Search over biaxial strain in the (0001) plane for a wanted band gap in C (P6_3/mmc)

Search over biaxial strain in the (0001) plane for C (P6_3/mmc), target band gap 5.03 eV within 0.01 eV, using PBE0@PBE in GPAW 26.7.0. All structures had been relaxed with PBE before these calculations. Only -0.8, 0, +0.8 and +1.6 % are available as settings.

First run at 0 %: 5.05 eV.

Too high, and the direction is not yet known, so a second run at +0.8 %: 5.11 eV.

Away from the target. Switching to the other side, -0.8 % gives 4.99 eV.

No setting meets the target. The target of 5.03 eV lies between the results for -0.8 % and 0 %, but neither is within tolerance. Closest is 0 %, with 5.05 eV. A straight line between the two results reaches the target at about -0.27 %.